### Target change in volume per atom for ZnTe (P6_422): a scan over pressure

This search looks for the pressure that brings the change in volume per atom of ZnTe (P6_422) to −10.4 %. A deviation of up to 0.4 % is accepted. All runs use PBEsol in VASP. Calculations could be carried out at 2, 4, 6 and 8 GPa and at no other settings.

We begin at 2 GPa. The result is −3.3 %. Since the first setting lies at one end of the range, a result that is too high leaves only one side open. The search moves to 6 GPa. This run gives −8.4 %. A linear estimate from the last two points puts the target near 7.6 GPa. We run at 8 GPa, the closest setting available. The result is −10.5 %. The result falls within the tolerance. In total, the search took three runs.